## Searching crystals of space group I-4m2 for a given phonon-limited hole mobility at 300 K

Among 16 crystals of space group I-4m2, the goal is a phonon-limited hole mobility at 300 K of 228.9 cm²/(V s), within 40.0 cm²/(V s). Candidates are calculated individually with r2SCAN using VASP. For the mobility, the bands were fitted to HSE06 in VASP, and the electron–phonon couplings come from a GGA in Quantum ESPRESSO.

From earlier calculations, the band gap of each candidate is already known:

<table>
<tr><th>candidate</th><th>band gap (eV)</th></tr>
<tr><td>Al2GaSbAs2</td><td>1.332</td></tr>
<tr><td>Al2InP3</td><td>1.883</td></tr>
<tr><td>Ga2BP3</td><td>0.913</td></tr>
<tr><td>AlGa2As3</td><td>1.361</td></tr>
<tr><td>Al2GaAsP2</td><td>1.851</td></tr>
<tr><td>Al2InSb3</td><td>1.230</td></tr>
<tr><td>Al2GaAs3</td><td>1.742</td></tr>
<tr><td>Al2GaP3</td><td>1.908</td></tr>
<tr><td>Al2BP3</td><td>1.176</td></tr>
<tr><td>Al2InAsP2</td><td>1.843</td></tr>
<tr><td>AlB2AsP2</td><td>0.905</td></tr>
<tr><td>Al2InAs3</td><td>1.578</td></tr>
<tr><td>Al2GaBiAs2</td><td>0.705</td></tr>
<tr><td>Al2BAsP2</td><td>1.013</td></tr>
<tr><td>Zn2BeSeS2</td><td>2.967</td></tr>
<tr><td>Al3AsP2</td><td>1.825</td></tr>
</table>

Among crystals of space group I-4m2, the earlier results show a trend: a larger band gap mostly comes with a lower phonon-limited hole mobility at 300 K. This tells us where to look.

1. For the first calculation I took AlB2AsP2. The result is 1034.3 cm²/(V s).
2. The value is above the target. A crystal with a larger band gap is needed, so I took Al2GaAs3 (band gap of 1.742 eV), and it gives 244.8 cm²/(V s).

With this result the crystal counts as a match for 228.9 cm²/(V s), and no further candidates need to be checked.